Matching a required net spin moment per atom across crystals of space group P6/mmm

To determine which of 11 crystals of space group P6/mmm has a net spin moment per atom of 1.13 μB (tolerance 0.04 μB), successive PBE calculations were performed in FLEUR, one candidate at a time.

Earlier calculations provide the density of states near the Fermi level of each candidate. These are collected in the following table.

| candidate | DOS within 0.2 eV of the Fermi level (states/eV per atom) |
|---|---|
| CaNi5 | 1.230 |
| LaRu3Pb2 | 1.244 |
| LuCo3P2 | 0.618 |
| LaCo5 | 1.652 |
| YCo5 | 1.562 |
| LaFe3Si2 | 1.126 |
| GdCo5 | 1.640 |
| FeGe | 0.764 |
| ScNi5 | 1.100 |
| MnB2 | 0.317 |
| TiGa2 | 0.860 |

Earlier data for crystals of space group P6/mmm suggest that the density of states near the Fermi level and the net spin moment per atom vary together: where the density of states near the Fermi level is higher, the net spin moment per atom is mostly larger as well. The choice of candidates followed this pattern.

The initial candidate was CaNi5, whose net spin moment per atom came out at 0.36 μB. With the result below the target, the search moved to LaCo5, whose density of states near the Fermi level is higher at 1.652 states/eV per atom, and obtained 1.15 μB. This crystal thus satisfies the target of 1.13 μB and concludes the search.